## A target density among crystals that contain yttrium

Which of 12 crystals that contain yttrium has a density of 15.40 g/cm³, within 0.10 g/cm³, is settled here by calculating the candidates one after another with PBE in VASP.

The following table gives the known mean atomic mass of every candidate.

\begin{tabular}{lrr}
\hline
candidate & structure & mean atomic mass (u) \\
\hline
YNi2P2 & I4/mmm & 53.65 \\
YZr2O2 & P6/mmm & 60.67 \\
Y4I & Im-3m & 96.50 \\
YCuAs & P4/nmm & 75.79 \\
YNb2 & I4/mmm & 91.57 \\
YRe3 & Pmm2 & 161.88 \\
YF5 & P6/mmm & 30.65 \\
LuY2N3 & P-3m1 & 65.80 \\
LaY3O6 & P3m1 & 50.16 \\
Y4Pb3 & Pm-3m & 139.60 \\
NaYHf2F6 & Fm-3m & 58.29 \\
NaY4Tl3 & Im-3m & 123.97 \\
\hline
\end{tabular}

As earlier results for crystals that contain yttrium show, those with a higher mean atomic mass tend to have a higher density, which serves as a guide in choosing candidates.

1. For YCuAs, the first candidate, the density comes out as 5.99 g/cm³.
2. Since the value is too low, a crystal with a higher mean atomic mass is chosen next. This is YRe3, with 161.88 u, and it gives 15.44 g/cm³.

Since the result is close enough to the target of 15.40 g/cm³, this is the crystal sought, found after two runs.